Tuning the mean nearest-neighbour distance of Zn2CdS3 (I-4m2) by biaxial strain in the (001) plane

The aim is to find the biaxial strain in the (001) plane at which the mean nearest-neighbour distance of Zn2CdS3 (I-4m2) reaches 2.4085 Å, within 0.0010 Å. Calculations with PBE in Quantum ESPRESSO are used to answer this. Because the runs were restricted to -2, -1, 0, +1 and +2 %, intermediate settings are not considered here.

For the first run, at 0 %, the value obtained is 2.4012 Å.
It is known that stretching a crystal usually moves its atoms apart. With the current value too low, the search therefore continues at +2 %, where the result is 2.4149 Å.
Drawing a straight line through the two most recent results puts the target near +1.1 %. The closest setting that can be used, +1 %, yields 2.4080 Å.
That value is acceptable, and the search is complete.